Ionisation energy of GeSe (single layer) as a function of biaxial strain in its plane

The runs below seek the biaxial strain in its plane at which GeSe (single layer) has an ionisation energy of 4.3 eV, within 0.1 eV. All of them were carried out with PBEsol in GPAW. Because runs are possible only at -1.5, 0, +1.5 and +3 %, any setting outside this list lies beyond what the data set can address.

At +1.5 %, the starting point, the calculation yields 4.5 eV. This is too high, and a single run does not show which way to move, so a second run is made at -1.5 %, which gives 4.0 eV. A straight line through the last two runs reaches the target at about +0.3 %. The nearest available setting is 0 %, and the run there gives 4.3 eV. As this lies within the tolerance of the target, the search ended at this point.